At which pressure does the mean nearest-neighbour distance of Zn2Sn3O8 (C2/m) reach 1.999 Å, within 0.001 Å? Rigid-ion Morse calculations in LAMMPS 22 Jul 2025 are used to find out. Runs are available only at 0, 1.5, 3 and 4.5 GPa.

We begin at 0 GPa and obtain 2.004 Å. The last result is too high. Given that pressure usually brings the atoms closer together, the search continues with 3 GPa. The result there is 1.994 Å. A straight line through the last two runs reaches the target at about 1.5 GPa. The nearest available setting, 1.5 GPa, gives 1.999 Å. The value falls inside the tolerance, and the search ends here.